At which biaxial strain in the (0001) plane does the static permittivity of Mg2ZnO3 (P-3m1) come to 13.3, within a tolerance of 0.1? To answer this, a series of PBEsol calculations was run in Quantum ESPRESSO 7.5. Calculations are available only at -2.4, -1.6, -0.8 and 0 %, so the answer can be given only in terms of these settings.

The first setting tried is 0 %, which gives 14.4. The opening run used a setting at the limit of the range, and its value turned out to be too high. This left only one side of the range open, so the search moved on to -0.8 %, where the value was 13.8.

From a straight line through the last two results, the target should be reached at about -1.47 %, and the run at the nearest available setting, -1.6 %, yields 13.3. No further calculation is required, as this result already lies within the tolerance.

The table below summarises these runs, each listed in its place in the sequence of the work.

| strain (%) | static relative permittivity |
|---|---|
| 0 | 14.4 |
| -0.8 | 13.8 |
| -1.6 | 13.3 |